## Screening crystals of space group Pm for a target band gap

To find which of 8 crystals of space group Pm reaches a band gap of 0.5 eV (within 0.1 eV), candidates were run one by one with rev-vdW-DF2 in VASP. All geometries come from an earlier relaxation with PBE.

For guidance, the table gives the already known mean atomic mass of every candidate.

```
candidate     mean atomic mass (u)
Ta2NbAsO10                      49
BaSrZrTiO6                      46
Ti2Ta2Si3Ge                     77
Si2GeN4                         26
NbCrW2AsP                      103
TaVSe5                          90
ZrTiTa2Si3Ge                    82
TiNiMo2Si4                      51
```

For crystals of space group Pm, earlier results link a higher mean atomic mass to a smaller band gap in most cases. The choice of candidates follows that trend.

Run 1: Ti2Ta2Si3Ge, with 0.0 eV. That is too low, so a crystal with a lower mean atomic mass is next: TiNiMo2Si4, with a mean atomic mass of 51 u. It gives 0.0 eV. Too low. Moving to a lower mean atomic mass, the next candidate is BaSrZrTiO6 (46 u), which gives 2.2 eV. Drawing a straight line through the last two points places the target near a mean atomic mass of 50 u. Ta2NbAsO10 (49 u) is nearest among those left and gives 0.1 eV. Search status: closed without a match. Based on the results so far and the rule guiding the search, the wanted crystal should have a mean atomic mass between 46 u and 49 u. None of the untried candidates falls in that range. The closest result was that of Ta2NbAsO10, at 0.1 eV.